From 12 crystals of space group R3m that contain selenium, find one with a transverse speed of sound of 1.31 km/s, to within 0.06 km/s. Candidates are calculated singly with PBE in the unnamed code. Known mean nearest-neighbour distances of the candidates, from earlier calculations, are listed below.

\begin{tabular}{lr}
\hline
candidate & mean nearest-neighbour distance (Å) \\
\hline
GeSnTeSe & 2.8668 \\
Pb4TeSe3 & 3.0317 \\
NbCu3Se3S & 2.3799 \\
MgHgTeSe & 2.7191 \\
ZnBe3Se3S & 2.2195 \\
Ge4SeS7 & 2.4468 \\
Sn4Se3S5 & 2.6394 \\
Na3SbSe3S & 2.6181 \\
Hf4SeS7 & 2.5698 \\
Mg3ZnSe3S & 2.4715 \\
Ge4TeSe3 & 2.6854 \\
ZnCdSe2 & 2.5328 \\
\hline
\end{tabular}

Among crystals of space group R3m that contain selenium, a larger mean nearest-neighbour distance has mostly gone with a lower transverse speed of sound in earlier results, so the search uses this as a guide. Starting with NbCu3Se3S, the result is 2.15 km/s. That is too high, so a crystal with a larger mean nearest-neighbour distance comes next: MgHgTeSe, with a mean nearest-neighbour distance of 2.7191 Å. It gives 1.56 km/s. Drawing a straight line through the last two results gives a mean nearest-neighbour distance of about 2.8628 Å for the target. Next, then, is GeSnTeSe (2.8668 Å), with 1.90 km/s. With GeSnTeSe, the result moved away from the target, which the rule of thumb did not predict. Mean nearest-neighbour distance is not everything, and the search continues. To bring the value down, Pb4TeSe3 is taken next, since its mean nearest-neighbour distance is larger (3.0317 Å). The result is 1.32 km/s. Here the crystal meets the target of 1.31 km/s, and no further candidates need checking.